For CsCdCl3 (cubic perovskite), the pressure is adjusted until the calculated mean nearest-neighbour distance lies within 0.01 Å of 2.84 Å. All runs use PET-OMat-S in UPET. Runs can be performed at 0, 0.5, 1 and 1.5 GPa, and at no other setting.

Run 1: at 0 GPa, result 2.89 Å.
The current result is too high, and pressure usually brings the atoms closer together. The search therefore moves to 0.5 GPa. Result: 2.87 Å.
Since the value approached the target without reaching it, the setting is moved further, to 1.5 GPa, giving 2.84 Å.
The result lies within the tolerance, so the search ends here.